Crystals of space group R32: selection by band gap

The search covers 11 crystals of space group R32, with the goal of a band gap of 8.168 eV to within 0.200 eV. Candidates are calculated one by one with HSE06 as implemented in VASP. Before these calculations, the structures had been relaxed with PBE. The following table gives the known mean atomic mass of every candidate.

```
candidate   mean atomic mass (u)
TiO2                          27
CsBe2BO3F2                    28
LaGa2BO6                      39
GaInO3                        47
ScInO3                        42
YScAl2O6                      28
CaZrAl2O6                     28
BaHfAl2O6                     47
LaLu2YO6                      67
CO2                           15
SnO2                          50
```

The choice is guided by earlier results for crystals of space group R32, in which a higher mean atomic mass was mostly accompanied by a smaller band gap.

1. For the first candidate, BaHfAl2O6, the calculated band gap is 4.569 eV.
2. Since the result is below the target, a crystal with a lower mean atomic mass is chosen next. This is CO2, whose mean atomic mass is 15 u, and its result is 8.036 eV.

That result is within the tolerance, so this is the crystal that was sought.